Searching among crystals of space group Pmmm for a given transverse speed of sound

The task is to find, among 8 crystals of space group Pmmm, one whose transverse speed of sound is 3.862 km/s within 0.100 km/s. Candidates are calculated one by one with PET-OMAD-S, using UPET 0.3.1.

Values of the mean nearest-neighbour distance, known from earlier calculations, are available for all candidates and are gathered below.

| candidate | mean nearest-neighbour distance (Å) |
|---|---|
| MgScB4 | 2.015 |
| CsPbI2Cl | 3.211 |
| TiTaRe2 | 2.677 |
| YNbB4 | 2.032 |
| Sc4AlInN6 | 2.186 |
| YVB4 | 1.969 |
| ZrMoSi2 | 2.625 |
| YTaB4 | 2.026 |

Previous results for crystals of space group Pmmm indicate that a larger mean nearest-neighbour distance mostly comes with a lower transverse speed of sound. Candidates are chosen with this in mind.

For TiTaRe2, the first candidate, the calculation gives 2.328 km/s. This is too low, so a crystal with a smaller mean nearest-neighbour distance comes next: Sc4AlInN6, with 2.186 Å. It gives 5.087 km/s. Since the value exceeds the target, the search moves to ZrMoSi2, whose mean nearest-neighbour distance of 2.625 Å is larger. Its result is 3.282 km/s. No further candidate remains whose mean nearest-neighbour distance lies between 2.186 Å and 2.625 Å, the range in which the results so far and the rule of the search locate a crystal with 3.862 km/s. The best approach to it was made by ZrMoSi2, at 3.282 km/s, and the search is concluded.